Here we search for one setting. What number of layers brings the ionisation energy of SbBr3 (R-3) to 7.214 eV? We accept any result within 0.010 eV. The runs use CP2K with LDA. Keep in mind where the structures come from. They were relaxed earlier with r2SCAN+D3(BJ). The available settings are 1, 2, 3 and 4 layers. No values in between can be computed here.

We start at 3 layers. The result is 7.006 eV. The value is below the target. With a single point we cannot yet see the direction. We try 2 layers. The result is 7.079 eV. The value improved but has not reached the target. We push on to 1 layer. This gives 7.213 eV. This is close enough to the target of 7.214 eV. We stop here.

The runs above are summarised below. Read the table from top to bottom to follow the order of work.

\begin{tabular}{lr}
\hline
layers & ionisation energy (eV) \\
\hline
3 & 7.006 \\
2 & 7.079 \\
1 & 7.213 \\
\hline
\end{tabular}